Here we have 11 crystals that contain gallium, and we look for one with a shear modulus of 51.2 GPa, within 2.0 GPa. The shear modulus is calculated for one candidate at a time with PET-OMat-S in UPET. From earlier calculations we already know the volume per atom of each candidate. Here they are:

| candidate | structure | volume per atom (Å³) |
|---|---|---|
| LuScGaAu | F-43m | 20.8 |
| Ga2In3Sb3As2 | Imm2 | 31.1 |
| Y2AlGaPd8 | Cmmm | 17.8 |
| GaIn2SbAsP | Pc | 28.7 |
| GaInS3 | R3c | 20.8 |
| Ga3In2SbAs4 | Cm | 27.3 |
| GaB5P6 | P31m | 13.0 |
| Ga3InAsN3 | Cm | 15.5 |
| Al3Ga4InSb8 | Pm | 30.9 |
| GaInP2 | P3m1 | 23.6 |
| NbGaCo2 | P4/mmm | 13.1 |

Earlier results tell us something useful about crystals that contain gallium: when the volume per atom is larger, the shear modulus is mostly lower. This guides which candidate we pick. The first candidate is Al3Ga4InSb8, which gives 26.4 GPa. That is too low, so next we try a crystal with a smaller volume per atom: Ga3In2SbAs4, whose volume per atom is 27.3 Å³. It gives 29.5 GPa. To bring the value up, we go to a crystal with a smaller volume per atom: GaInP2, at 23.6 Å³. This gives 37.3 GPa. A linear estimate based on the last two results points to a volume per atom of about 17.0 Å³. We pick Y2AlGaPd8, whose volume per atom of 17.8 Å³ is nearest among the remaining crystals, and get 44.8 GPa. Too low. So we look for a smaller volume per atom and choose Ga3InAsN3, at 15.5 Å³. Its result is 50.5 GPa. That is the crystal we wanted. The search ends here.